The aim is to find the strain along [111] under uniaxial stress at which the mean nearest-neighbour distance of Si (diamond) reaches 2.3248 Å, within 0.0020 Å. Calculations with modified Tersoff in LAMMPS 22 Jul 2025 answer this. The search is restricted to -3, -2, -1 and 0 %, since runs are possible at these settings alone.

A first calculation is made at -1 %. It yields 2.3387 Å. The value obtained so far was too high. It is known that stretching a crystal usually moves its atoms apart. The next run therefore used -3 %, on the side this points to. It gave 2.3132 Å.

Following a straight line through the two latest results, the target should lie near -2.1 %. The run is made at -2 % and yields 2.3256 Å. This value is within the tolerance. The search ends after three runs.

The table that follows records each run in the sequence in which it was performed.

| strain (%) | mean nearest-neighbour distance (Å) |
|---|---|
| -1 | 2.3387 |
| -3 | 2.3132 |
| -2 | 2.3256 |